The task is to pick from 8 single layers the one whose ionisation energy comes within 0.070 eV of 5.840 eV. Calculations with PBE0@PBE in GPAW are run for one candidate at a time. The crystal structures used here had been relaxed beforehand with another method, r2SCAN+rVV10.

From earlier calculations we have the band gap for each candidate. These values are shown below.

```
candidate  band gap (eV)
SnO                4.073
GeS                3.087
Ge2Sb2S5           1.507
CdI2               4.102
WTe2               2.226
GeH                2.718
Ge2Bi2Se5          1.596
MoO3               4.099
```

To guide the choice, we use what earlier results for single layers show, namely that a larger band gap usually comes with a higher ionisation energy.

1. First we calculate GeH and obtain an ionisation energy of 5.545 eV.
2. That falls short, so we pick a candidate with a larger band gap, namely GeS (3.087 eV), which yields 5.851 eV.

With this result the search ends, since the crystal matches the target of 5.840 eV.